For WMoSe2S2 (P-6m2) we set out to find the biaxial strain in the (0001) plane at which its strain normal to the plane reaches -0.6 %, within 0.1 %, by calculation with PBE+D3(BJ) in GPAW. Our runs are restricted to -3, -1.5, +1.5 and +3 %, which means any answer must come from among these points.

The first run, at +3 %, gave -1.0 %. The value obtained so far was too low, and since a crystal that is stretched in a plane usually gets thinner across it, the search moved to +1.5 %, which gave -0.5 %. That is close enough to the target of -0.6 %, and no further runs were needed.